In this example, the strain along a shortest lattice vector under uniaxial stress is sought at which the band gap of BiSb5Te9 (single layer) reaches 0.581 eV, within 0.005 eV. The question is answered by calculations with PBE in GPAW. Runs are restricted to a fixed set of settings, namely 0, +0.5, +1 and +2 %.

A value of 0.652 eV is found in the first run, which is made at +0.5 %. This value is too high. From a single run it cannot be told in which direction to go, so a second run is made at +1 %. It gives 0.630 eV. A straight line through the last two runs reaches the target at about +2.11 %. The nearest setting available is +2 %, where 0.578 eV is obtained. The required accuracy has been reached, and the search is finished with three runs.

In the following table, the runs are shown in the sequence in which they were made.

```
strain (%)  band gap (eV)
0.5                 0.652
1                   0.630
2                   0.578
```